# Finding the pressure that gives CsPbF3 (cubic perovskite) a chosen band gap

The question is which pressure brings the band gap of CsPbF3 (cubic perovskite) to 2.73 eV within 0.04 eV. It is answered by runs with PBEsol in the unnamed plane-wave code. The available settings are limited to -2, -1, 0, 0.3, 0.7, 1.5, 3, 5, 7.5 and 10 GPa.

At 0.7 GPa, the first calculation gives 2.55 eV.

The value is below the target. With one point the direction is unknown. A second run at -1 GPa gives 2.72 eV.

This is within the tolerance of the target. The search ends with two runs in total.